Calculations with SIESTA, using LDA, are performed candidate by candidate in order to find which of 11 crystals that contain barium has an effective electron mass of 0.25 mₑ, within 0.02 mₑ.

From earlier work, the band gap is available for each of the candidates, and is collected in the following table.

| candidate | structure | band gap (eV) |
|---|---|---|
| BaSrZr2O6 | P4/mmm | 3.14 |
| Ba2TiPbO6 | Fm-3m | 1.42 |
| BaSrZr2O6 | Imm2 | 3.45 |
| Ba3SeO2 | I4/mmm | 1.70 |
| BaNa2S2 | P-3m1 | 3.05 |
| BaCaHf2O6 | Pmm2 | 3.50 |
| Ba3Ta2PbO9 | P-3m1 | 2.51 |
| BaGeCO | P3m1 | 0.55 |
| Ba3Na3BiP2 | P-6 | 0.45 |
| BaCdW2O8 | I-4 | 2.66 |
| BaSrTl4O4 | P2/m | 1.30 |

The choice is guided by earlier results for crystals that contain barium, in which the effective electron mass is mostly larger where the band gap is larger. The calculation for BaCdW2O8, the first candidate, yields 0.80 mₑ. This is too high, so a crystal with a smaller band gap is taken next: BaGeCO, whose band gap is 0.55 eV. It gives 0.16 mₑ. The value lies below the target, and BaSrTl4O4, whose band gap of 1.30 eV is larger, is tried next. The result is 0.25 mₑ. The result agrees with the target of 0.25 mₑ to within the tolerance, so this crystal is the one required.